Calculations with GFN1-xTB in tblite 0.8.0 were used to find the biaxial strain in its plane at which the effective electron mass of W3MoSe6S2 (single layer) is 0.52 mₑ, within 0.01 mₑ. The setting can only take the values -1, 0, +1 and +2 %.

At 0 % the result is 0.54 mₑ. Above the target, and one run cannot tell which way to move. At -1 %: 0.84 mₑ. Since the last step went away from the target, a run at +1 % on the other side gives 0.48 mₑ. No setting hits the target. 0 % and +1 % are neighbours and bracket 0.52 mₑ, but neither result is within the tolerance. The closest is 0 %, at 0.54 mₑ. Linear interpolation between the two puts the target at about +0.3 %.